Finding the share of S replaced by Te that gives Ga8Se5S3 (single layer) the wanted mean nearest-neighbour distance

At which share of S replaced by Te does the mean nearest-neighbour distance of Ga8Se5S3 (single layer) reach 2.4841 Å, within 0.0050 Å? I ran MACE-MPA-0 calculations in MACE to find out. For this check, the available settings are 0, 33.3, 66.7 and 100 %, so the answer has to come from one of those.

First run at 33.3 %: 2.4510 Å. The value is below the target, but one run says nothing about the slope. A second run at 0 % gives 2.4190 Å. A straight line through the last two runs reaches the target at about 68 %. The nearest available setting is 66.7 %, which gives 2.4834 Å. That is within the tolerance, so the search stops here.